## The biaxial strain in the (001) plane that gives TiNbV2Si8 (Pmm2) a chosen in-plane stress

The task is to find a biaxial strain in the (001) plane for TiNbV2Si8 (Pmm2). At that biaxial strain in the (001) plane, the in-plane stress should be 3.3 GPa, within 0.7 GPa. Calculations with r2SCAN in VASP answer this. The settings at which a calculation may be performed are restricted to -2, -1, +1 and +2 %.

The search begins at +2 %. There the value is 6.2 GPa.

So far the result was too high. It is known that more stretching needs more tensile stress. That pointed to +1 % as the next setting. The run gave 3.3 GPa.

The target is 3.3 GPa, and this is within the tolerance. We stop here.